Using the unnamed code with r2SCAN, we calculate the maximum atomic spin moment of 8 crystals of space group R-3c, one at a time, until one reaches 1.71 μB within 0.20 μB. We start from the mean nearest-neighbour distance of the candidates, as found in earlier calculations.

| candidate | mean nearest-neighbour distance (Å) |
|---|---|
| CoCO3 | 1.448 |
| GdAl7Au3 | 2.639 |
| Gd2O3 | 2.277 |
| NiCO3 | 1.441 |
| MnCO3 | 1.466 |
| ScTiO3 | 2.015 |
| ScMnO3 | 1.983 |
| FeBO3 | 1.509 |

In earlier results for crystals of space group R-3c, candidates with a larger mean nearest-neighbour distance were mostly those with a larger maximum atomic spin moment. This informs which one we try next. Starting with CoCO3, we obtain a maximum atomic spin moment of 2.59 μB. The value is above the target. The next candidate should have a smaller mean nearest-neighbour distance. NiCO3 has 1.441 Å, and it gives 1.67 μB. The search ends here, since this crystal is the one that matches 1.71 μB.